Pressure as a handle on the lattice parameter a of Ag6AsPS6 (R3)

I looked for the pressure that brings the lattice parameter a of Ag6AsPS6 (R3) to 10.588 Å, within 0.002 Å, using r2SCAN in VASP 6.6.1. Keep in mind that runs are only possible at 0, 0.5, 1 and 1.5 GPa, so the answer has to be one of those settings.

The first run, at 0 GPa, gives 10.593 Å. The current value is too high, and pressure usually shortens the lattice parameters. That makes 0.5 GPa the sensible next step. It gave 10.581 Å. No setting hits the target here. 0 GPa and 0.5 GPa are neighbours, and 10.588 Å lies between their results, but neither lands within the tolerance. The closest is 0 GPa, with 10.593 Å. A straight line between the two results reaches 10.588 Å at about 0.21 GPa.